Calculations with PET-OMAD-S, run in UPET 0.3.1, are used to find the biaxial strain in the (110) plane that brings the density of NbO2 (I4_1/amd) to 5.903 g/cm³, allowing 0.005 g/cm³ either way. Any answer has to come from a short list, since runs are available at -1.5, -1, -0.5 and 0 % and nowhere in between.

The opening run is made at -1.5 % and returns 6.010 g/cm³. At this point the value is too high. It is well established that stretching a crystal usually lowers its density, so -1 % is the sensible next step. It gives 5.974 g/cm³.

A straight line through the last two runs reaches the target at about -0.01 %. The nearest available setting is 0 %, which gives 5.903 g/cm³. The result is within the tolerance, so the search finishes after three runs.